The aim is to find the strain along [100] under uniaxial stress at which SnSe (Cmcm) has a volume per atom of 26.668 Å³, to within 0.020 Å³. The runs use rev-vdW-DF2 in VASP 6.6.1. The settings available for the runs are -3, -2, -1 and 0 %, and no others.

The search opens with a run at 0 %, which gives 26.784 Å³. Because stretching a crystal usually gives it more volume and the current value is too high, the next setting to try is -2 %. This yields 26.576 Å³. A straight line through the last two runs reaches the target at about -1.1 %. The nearest available setting is -1 %, which gives 26.680 Å³. The result matches the target within the tolerance, so we stop here.